The aim is to find the biaxial strain in the (100) plane giving SiGeSn (Cm) a density of 4.650 g/cm³, accurate to 0.009 g/cm³. Each run is an r2SCAN calculation in the unnamed code. We can run calculations at -0.8, 0, +0.8 and +1.6 % and at no other settings.

A first calculation at 0 % yields 4.769 g/cm³. As stretching a crystal usually lowers its density, and the result so far is too high, +1.6 % is tried next. It yields 4.652 g/cm³. That meets the target: at +1.6 %, the value is 4.652 g/cm³, close enough to 4.650 g/cm³, after two runs in all.